# Crystals of two elements screened by band gap

With mBJ in VASP, 12 crystals of two elements are calculated one at a time until a band gap within 0.10 eV of 1.11 eV is found. Structural relaxation preceded these calculations and was done with r2SCAN+rVV10.

Below is the known mean atomic mass of every candidate.

```
candidate  structure  mean atomic mass (u)
CS2           rutile                 25.38
PbSe       rock salt                143.09
PbS             Cmcm                119.63
SnSe            Cmcm                 98.84
MgS             Cmcm                 28.18
Se2C            Pa-3                 56.65
PbO           P4/nmm                111.60
PbS        rock salt                119.63
SnO             Cmce                 67.35
ZnS             Cmcm                 48.72
GeSe            Pnma                 75.80
Sn3O4         P2_1/c                 60.02
```

Earlier work on crystals of two elements shows that a higher mean atomic mass is mostly found together with a smaller band gap, and this is used to direct the search. The first candidate is ZnS, and its band gap comes out at 1.76 eV. Since the value lies above the target, SnO is chosen for its higher mean atomic mass of 67.35 u. Its result is 1.87 eV. The result for SnO moved away from the target, contrary to the working rule, so the mean atomic mass is not all that counts. The search continues. Since the value lies above the target, SnSe is chosen for its higher mean atomic mass of 98.84 u. Its result is 0.44 eV. On a linear estimate the target corresponds to a mean atomic mass of about 84.09 u. Among those left, GeSe lies closest with 75.80 u. Its result is 1.16 eV. This crystal is therefore the one sought, and no further candidates are examined.